Tuning the distance to the site's neighbours of ZnS (zinc blende) by varying the share of S replaced by Br

The question was at which share of S replaced by Br ZnS (zinc blende) would have a distance to the site's neighbours of 2.3995 Å, to within 0.0600 Å. Calculations with LDA in CP2K were used to answer it. Calculations could be done only for the settings 0, 3.7, 6.25 and 12.5 %, and no values between or beyond these were available.

I started at 12.5 %, which gave 2.6295 Å. With the first result too high at the outermost setting, only one direction was left to search. I then ran 3.7 %, and it gave 2.5808 Å.

Moving in the same direction, the next run was made at 0 %, further on than before. It gave 2.2989 Å. Although the target of 2.3995 Å fell between the results of 0 % and 3.7 %, neither of these neighbouring settings came within the tolerance, so the search found no setting. The nearest result was 2.2989 Å, obtained with 0 %. Linear interpolation placed the target at roughly 1.3 %.